Goal: a band gap of 0.6 eV, within 0.1 eV, among 10 crystals that contain indium. Candidates are run singly with PBE+D3 in SIESTA 5.4.2.

Earlier calculations provide the following volumes per atom for the candidates.

```
candidate,structure,volume per atom (Å³)
Ba3In2S3O3,Imm2,23.8
AlInO3,P6_3/mmc,11.3
In6Sb2As3P,P31m,30.9
Al2GaInO6,R3,10.0
Al2In3Sb3As2,R3m,30.8
In4SbAsP2,Cm,29.4
GaInSb2,Ima2,32.9
AlInP2,R3m,23.4
Ga3InN4,P-43m,12.7
Al3InSb2As2,Cmm2,27.9
```

For crystals that contain indium, earlier results link a larger volume per atom to a smaller band gap in most cases. This trend guides which candidate comes next.

First run: AlInO3, giving 2.1 eV. To bring the value down, Ba3In2S3O3 (volume per atom 23.8 Å³, so larger) is tried: 0.6 eV. The result lies within the tolerance, so the search stops at this crystal.